## The band gap of films that contain zinc and the search for a set value

Goal: a band gap of 1.847 eV, within 0.100 eV. Candidates: 10 films that contain zinc. Method: PBE in SIESTA 5.4.2, one candidate per run. Each candidate's mean nearest-neighbour distance has been calculated before. The values are listed below.

| candidate | crystal structure | film | mean nearest-neighbour distance (Å) |
|---|---|---|---|
| Zn2SeS(11-20) | P3m1 | 5.9 Å | 2.3636 |
| ZnO(001) | rock salt | 10.8 Å | 2.1437 |
| ZnTe(110) | zinc blende | 6.6 Å | 2.6710 |
| ZnS(110) | – | 10 Å, S at the surface | 2.3186 |
| ScTaZnPt(110) | – | 9 Å, Ta at the surface | 2.6732 |
| ZnAl2(10-10) | CdI2 type | 7.3 Å | 2.6894 |
| MgZn4S5(11-20) | R3m | 7.8 Å | 2.3313 |
| Ta2ZnO6(001) | C2 | 17.5 Å | 1.8841 |
| Zn2Hg3(101) | – | 12 Å, Zn at the surface | 2.9343 |
| MgZn(001) | C2/m | 18.4 Å | 2.7651 |

Earlier results for films that contain zinc show that a larger mean nearest-neighbour distance mostly goes with a smaller band gap. This guides the choice.

The search begins with ScTaZnPt(110), which gives 0.000 eV.

Too low. We move to a smaller mean nearest-neighbour distance and pick ZnS(110), whose mean nearest-neighbour distance is 2.3186 Å. This gives 2.554 eV.

From a straight line through the two most recent points, a mean nearest-neighbour distance of about 2.4168 Å is expected to meet the target. Among those left, Zn2SeS(11-20) (2.3636 Å) is nearest, and its result is 2.647 eV.

For Zn2SeS(11-20), the value moved the wrong way. The mean nearest-neighbour distance alone does not decide the result. We continue. Since the result is too high, we choose a crystal with a larger mean nearest-neighbour distance. This is ZnTe(110), at 2.6710 Å. Its result is 1.875 eV.

This crystal meets the target of 1.847 eV. The search ends after four runs.